The task is to locate the biaxial strain in the (001) plane at which Si3Ge (Cm) reaches a volume per atom of 20.02 Å³, with a tolerance of 0.05 Å³. Calculations were done with Tersoff in LAMMPS. Only the following settings can be checked: -3, -2, -1 and 0 %.

The first run, at −3 %, gives 19.74 Å³. At this stage the value is too low. Given that stretching a crystal usually gives it more volume, −1 % is the setting to try. It returns 20.33 Å³. Drawing a straight line through the last two results puts the target near −2.1 %. At −2 %, the nearest setting available, the result is 20.03 Å³. This lies within tolerance of the target of 20.02 Å³, and the search ends after three runs.